This section searches 9 crystals of three elements for a band gap of 2.5 eV, with a tolerance of 0.1 eV. The calculations use r2SCAN+D3(BJ) in GPAW 26.7.0 and proceed candidate by candidate. The structures used here come from an earlier relaxation with PBEsol. The table below lists the mean atomic masses of the candidates, which are already known.

| candidate | mean atomic mass (u) |
|---|---|
| SiGeSn2 (R3m) | 84.5 |
| Al2BiAs (P-4m2) | 84.5 |
| NaZnSb (P4/nmm) | 70.0 |
| Ga2In3N5 (Cm) | 55.4 |
| AlIn2P3 (Imm2) | 58.3 |
| Ga2SbAs (R3m) | 84.0 |
| AlPO4 (I-4) | 20.3 |
| NaAgCl2 (R3m) | 50.4 |
| SnSiO4 (P2_1) | 35.1 |

Among crystals of three elements, a higher mean atomic mass has in earlier results mostly gone together with a smaller band gap. The search draws on this tendency.

The first candidate is SnSiO4. Its band gap comes out as 3.1 eV. This is too high, so a crystal with a higher mean atomic mass comes next. It is NaAgCl2, with a mean atomic mass of 50.4 u, and it gives 2.5 eV. With this result the target is met within the tolerance. This crystal is the answer, and the search took two runs.